At what share of P replaced by As does the volume per atom of B2SbP (P3m1) come to 14.536 Å³, within 0.060 Å³? This is answered by calculations with SevenNet-l3i5, carried out in SevenNet. Within this data set, results can only be looked up at 0, 33.3, 66.7 and 100 %.

The first run, at 66.7 %, gives 15.296 Å³.

Since the value is too high and the direction is not yet known, a second run is made at 0 %. The result is 14.547 Å³. That lies close enough to the target of 14.536 Å³, so no further runs are needed.